One candidate at a time, HSEsol runs in VASP look for a crystal among 10 crystals of 5 elements with a minimum direct gap of 3.89 eV, within 0.10 eV. Before these calculations, the crystal structures had been relaxed with PBE.

Each candidate's mean atomic mass is known beforehand and listed below.

| candidate | structure | mean atomic mass (u) |
|---|---|---|
| CsRbHf2Cu2N4 | I-42m | 75.85 |
| Mg4HfSi2SnN8 | P1 | 35.17 |
| LaScAlBiO6 | R3 | 51.58 |
| Mg4Si2GeSnN8 | P1 | 28.55 |
| CaTi2PbSeO5 | Amm2 | 50.20 |
| YScAlInN4 | Cm | 41.46 |
| Al2In2SbAs2P | C2 | 73.27 |
| Ca3Zn6BiAs3P2 | P31m | 67.21 |
| KLaTaInO6 | P4mm | 56.98 |
| NaTeH6O6F | R3 | 18.11 |

For crystals of 5 elements, earlier results suggest that the minimum direct gap is mostly smaller where the mean atomic mass is higher, so the choice follows the mean atomic mass.

1. The search starts with Mg4Si2GeSnN8, which gives 4.03 eV.
2. To come down, the next choice is YScAlInN4, whose mean atomic mass of 41.46 u is higher. It gives 2.96 eV.
3. The linear estimate from the last two results is a mean atomic mass of about 30.24 u. The closest remaining candidate is Mg4HfSi2SnN8, at 35.17 u: 3.93 eV.

The result meets the target of 3.89 eV, which ends the search with this crystal.